For Al3Ga3Cu2 (P-4m2), the pressure is sought at which the density comes to 6.684 g/cm³ (within 0.050 g/cm³). Calculations with PET-OMat-S in UPET 0.3.1 were used for this. It should be kept in mind that calculations are possible at 0, 5, 10 and 20 GPa and at no other settings.

Starting at 0 GPa, the result is 5.588 g/cm³. The value so far is too low. Since pressure raises the density, the next run uses 10 GPa, which gives 6.196 g/cm³. From a straight line through the two most recent results, the target should be met near 18.0 GPa. The run was made at 20 GPa, the nearest possible setting, giving 6.653 g/cm³. This falls within the tolerance, so the search is complete after three runs.